**Defect formation energy target across point defects in crystals that contain lead**

Which of 15 point defects in crystals that contain lead has a defect formation energy of 3.3 eV, within 0.2 eV? Candidates are calculated one by one with PBE in GPAW 26.7.0. Earlier calculations supply outward shift of the neighbours for all candidates, listed below.

```json
[
  {"candidate": "BaPbSeS", "crystal structure": "R3m", "defect": "Se vacancy, cell of 27 atoms", "mean outward shift of neighbours (Å)": -0.087},
  {"candidate": "SnPbSeS", "crystal structure": "R3m", "defect": "Sn-on-Se antisite, cell of 28 atoms", "mean outward shift of neighbours (Å)": -0.023},
  {"candidate": "ZrTiPb2O6", "crystal structure": "Amm2", "defect": "O vacancy (next to 1 Ti and 1 Zr), cell of 29 atoms", "mean outward shift of neighbours (Å)": 0.149},
  {"candidate": "BaSn2PbF8", "crystal structure": "–", "defect": "F vacancy (site 3 of 4), sheet, cell of 23 atoms", "mean outward shift of neighbours (Å)": -0.024},
  {"candidate": "SnPbTeSe", "crystal structure": "R3m", "defect": "Pb vacancy, cell of 27 atoms", "mean outward shift of neighbours (Å)": 0.107},
  {"candidate": "CaPbB4C4", "crystal structure": "I422", "defect": "Ca-on-Pb antisite, cell of 40 atoms", "mean outward shift of neighbours (Å)": -0.075},
  {"candidate": "MgPb2SeS2", "crystal structure": "Immm", "defect": "Mg vacancy, cell of 29 atoms", "mean outward shift of neighbours (Å)": 0.290},
  {"candidate": "Mg2SnPb3S6", "crystal structure": "P3m1", "defect": "Mg vacancy (site 1 of 2), cell of 35 atoms", "mean outward shift of neighbours (Å)": 0.215},
  {"candidate": "Li4PbSe2I2", "crystal structure": "P4/mmm", "defect": "Pb-on-I antisite (4-fold site), cell of 36 atoms", "mean outward shift of neighbours (Å)": -0.077},
  {"candidate": "GePb3C2", "crystal structure": "P3m1", "defect": "Pb vacancy (next to 3 C), cell of 23 atoms", "mean outward shift of neighbours (Å)": 0.115},
  {"candidate": "SiGe2Pb3", "crystal structure": "P3m1", "defect": "Ge-on-Pb antisite (next to 1 Ge and 3 Si), cell of 24 atoms", "mean outward shift of neighbours (Å)": -0.189},
  {"candidate": "Pb3Te2Se", "crystal structure": "P-3m1", "defect": "Pb vacancy (next to 3 Se and 3 Te), cell of 23 atoms", "mean outward shift of neighbours (Å)": 0.053},
  {"candidate": "Ge7Pb", "crystal structure": "P3m1", "defect": "Pb vacancy, cell of 31 atoms", "mean outward shift of neighbours (Å)": -0.656},
  {"candidate": "CdPbSeS", "crystal structure": "R3m", "defect": "Se vacancy, cell of 27 atoms", "mean outward shift of neighbours (Å)": -0.077},
  {"candidate": "Si2Pb3C3", "crystal structure": "–", "defect": "Pb vacancy (next to 3 C), sheet, cell of 31 atoms", "mean outward shift of neighbours (Å)": -0.048}
]
```

For point defects in crystals that contain lead, a larger outward shift of the neighbours has mostly gone with a higher defect formation energy in earlier results. That trend steers the selection.

Starting point the Se vacancy in BaPbSeS, result 2.9 eV. This lies below the target. A crystal with a larger outward shift of the neighbours is tried next: the Pb vacancy in Si2Pb3C3, at -0.048 Å. The result is 0.8 eV. The Pb vacancy in Si2Pb3C3 breaks the rule of thumb. Other factors besides outward shift of the neighbours matter here. Result too low. Next candidate the Mg vacancy in Mg2SnPb3S6, outward shift of the neighbours 0.215 Å, larger than before. Result 2.7 eV. Result too low. Next candidate the Mg vacancy in MgPb2SeS2, outward shift of the neighbours 0.290 Å, larger than before. Result 3.4 eV. Target met. This crystal ends the search after four runs.